### Choosing the biaxial strain in the (001) plane at which LiCr4AsO8 (I-4m2) attains a required strain normal to the plane

We want the biaxial strain in the (001) plane at which LiCr4AsO8 (I-4m2) has a strain normal to the plane of −1.560 %, within 0.100 %. To find it, runs are made with PBEsol in Quantum ESPRESSO 7.5. Only the settings -1, -0.5, +0.5 and +1 % are available for calculation.

A first calculation at −1 % yields 1.368 %. The value so far is too high. Since a crystal that is stretched in a plane usually gets thinner across it, the next setting to try is +0.5 %, which gives −0.837 %. A straight line through the last two runs reaches the target at about +0.99 %. The nearest available setting is +1 %, which gives −1.630 %. The value lies inside the tolerance, so the search finishes with three runs.